Calculations with PBE+D3(BJ) in VASP are run on 14 iron-doped crystals that contain selenium in turn. The aim is a change in volume per atom of -1.494 %. The tolerance is 0.050 %.

Earlier calculations provide the starting data. The table lists the distance to the site's neighbours for each candidate.

```
candidate,crystal structure,defect,mean distance to neighbours (Å)
MoSeS,P-3m1,"Fe-doped, cell of 36 atoms",2.309
Al4Se3S,P3m1,"Fe-doped, cell of 32 atoms",2.383
Al2SeS,P-6m2,"Fe-doped, cell of 32 atoms",2.317
WMoSe2S2,P-3m1,"Fe-doped, cell of 36 atoms",2.380
WMo3Se8,Pmm2,"Fe-doped, cell of 24 atoms",2.458
W4Se7S,P3m1,"Fe-doped, cell of 36 atoms",2.439
Mo2Se3S,P3m1,"Fe-doped, cell of 24 atoms",2.445
WMoSe4,P-6m2,"Fe-doped, cell of 24 atoms",2.455
NbMoSe2S2,P-6m2,"Fe-doped, cell of 24 atoms",2.431
VMoSeS3,P3m1,"Fe-doped, cell of 24 atoms",2.291
MoSe2,P6_3/mmc,"Fe-doped, cell of 24 atoms",2.454
SiSe2,Ibam,"Fe-doped, cell of 36 atoms",2.337
TiMoSeS3,P3m1,"Fe-doped, cell of 24 atoms",2.306
TaMoSe2S2,P-6m2,"Fe-doped, cell of 24 atoms",2.431
```

For iron-doped crystals that contain selenium, earlier results show a trend. Where the distance to the site's neighbours is larger, the change in volume per atom is mostly larger. The choice of candidates follows this trend.

The first candidate is Fe-doped MoSe2. Its change in volume per atom comes out as -0.345 %. The value exceeds the target. A crystal with a smaller distance to the site's neighbours is chosen next: Fe-doped SiSe2, at 2.337 Å. It gives -1.519 %. This crystal meets the tolerance. The search among candidates is complete.